Which of 14 crystals of three elements has a minimum direct gap of 3.611 eV, within 0.200 eV? The minimum direct gap is calculated for one candidate at a time with G0W0@PBE in ABINIT. The crystal structures had been relaxed beforehand with a different method, PBEsol. The mean atomic mass of every candidate is already known. The table lists it.

```
candidate         structure  mean atomic mass (u)
TlPbBr3    cubic perovskite                 130.3
ZrTeO4                 Cmmm                  47.1
CsAuO                  Cmcm                 115.3
TiGeO4                 Cmmm                  30.7
Cs4PCl                P-6m2                  99.7
LaTaO4                P-4m2                  64.0
NaNbO3                   Pm                  32.8
SnSiO4                P-4m2                  35.1
NbAlO4                P-4m2                  30.6
RbMgF3     cubic perovskite                  33.4
YAlO3      cubic perovskite                  32.8
BaLiSb                P-6m2                  88.7
BaTiO3                   Pm                  46.6
AlBN2                 P-4m2                  16.5
```

Among crystals of three elements, a higher mean atomic mass has in earlier results mostly gone together with a smaller minimum direct gap. The search draws on this tendency.

For AlBN2, the first candidate, the calculation yields 4.524 eV. Too high a result points to a crystal with a higher mean atomic mass. The choice is NbAlO4, with 30.6 u. It yields 3.485 eV. This meets the target of 3.611 eV within the tolerance. The crystal sought has been found after two runs.